# Screening crystals that contain magnesium by Debye temperature

Among 10 crystals that contain magnesium, we look for one with a Debye temperature of 163.8 K ± 10.0 K. Candidates are calculated one by one with PBEsol in the unnamed code. From earlier calculations, the candidates have the following mean nearest-neighbour distances:

| candidate | mean nearest-neighbour distance (Å) |
|---|---|
| MgCu2SiSe2S2 (Fmm2) | 2.2573 |
| MgCdTe2 (P-3m1) | 2.9803 |
| Mg2Sc6N (Fm-3m) | 2.4176 |
| MgCdTe2 (I-42d) | 2.7922 |
| Mg3ZnSe4 (P-43m) | 2.5007 |
| MgZr2P3Cl (P4/mmm) | 2.5869 |
| Mg2ZnCd2S5 (Imm2) | 2.4282 |
| MgZn3Cd2O6 (P31m) | 1.9927 |
| MgGeS3 (R-3) | 2.4111 |
| Mg2V2O7 (C2/m) | 1.7761 |

Among crystals that contain magnesium, a larger mean nearest-neighbour distance has mostly gone with a lower Debye temperature in earlier results, and the search uses this.

The first candidate is MgZr2P3Cl, with a Debye temperature of 435.8 K.

This is too high, so the next candidate has a larger mean nearest-neighbour distance: MgCdTe2 (P-3m1), at 2.9803 Å. It gives 170.3 K.

The result meets the target, so this crystal ends the search.